Here the aim is to find, among 9 crystals of three elements, one with a longitudinal speed of sound of 6.5 km/s, within 0.1 km/s. The calculations use MACE-MPA-0 in MACE and cover one candidate at a time. For each candidate, the volume per atom is already known from earlier calculations. The following table gives these values.

```
candidate         volume per atom (Å³)
Zr4NbN5 (R-3m)                    12.0
Y4P2Se3 (P-6m2)                   27.4
Ga4InN5 (I-4)                     12.4
ZrWSi4 (P2)                       14.9
Cu3BiTe4 (I-42m)                  29.5
MgZn5Se6 (P3m1)                   24.3
Ni4PtGe (P-6m2)                   12.4
Mn3GaC (Pm-3m)                    11.5
V2HgS4 (spinel)                   20.2
```

Earlier work on crystals of three elements gives a rule. A larger volume per atom mostly means a lower longitudinal speed of sound. The search follows this rule.

1. The search begins with Cu3BiTe4, which gives 2.8 km/s.
2. This falls short of the target. The next crystal, Ga4InN5, has a smaller volume per atom of 12.4 Å³. Its result is 6.5 km/s.

That matches the target. No further crystal needs to be checked.